Locating a wanted bulk modulus among crystals that contain strontium

Here the question is which of 11 crystals that contain strontium reaches a bulk modulus of 90.53 GPa, within 5.00 GPa. We answer it by calculating one candidate after another with PBEsol in GPAW 26.7.0. Earlier calculations supply the formation energy for all candidates, and the table below lists them.

```
candidate             structure  formation energy (eV/atom)
SrFeO3         cubic perovskite                      -2.065
SrO                   rock salt                      -2.792
Sr2ZnTeO6                 Fm-3m                      -2.096
SrCdSbF                  P4/nmm                      -1.769
CsSrI3         cubic perovskite                      -1.820
SrTiO3         cubic perovskite                      -3.235
SrCaCd4P4                  C2/m                      -0.601
Sr3Ga3SiGe2H3                R3                      -0.496
SrAlSnH                    P3m1                      -0.486
SrSe                  rock salt                      -2.071
SrS                   rock salt                      -2.202
```

For crystals that contain strontium, earlier results link a higher formation energy to a lower bulk modulus in most cases, and the search relies on this link.

For the first candidate, SrCaCd4P4, the calculation gives 62.52 GPa.

That is too low, so the next candidate has a lower formation energy: SrCdSbF, at -1.769 eV/atom. It gives 47.58 GPa.

For SrCdSbF, the value moves the wrong way despite its formation energy, which shows the limits of the rule of thumb. The search continues. Since the value is too low, the search moves to SrS, whose formation energy is lower at -2.202 eV/atom. Its result is 53.77 GPa.

Too low, so we pick a crystal with a lower formation energy. The choice is SrO, at -2.792 eV/atom, which gives 93.75 GPa.

This meets the target of 90.53 GPa, so this crystal is the one sought.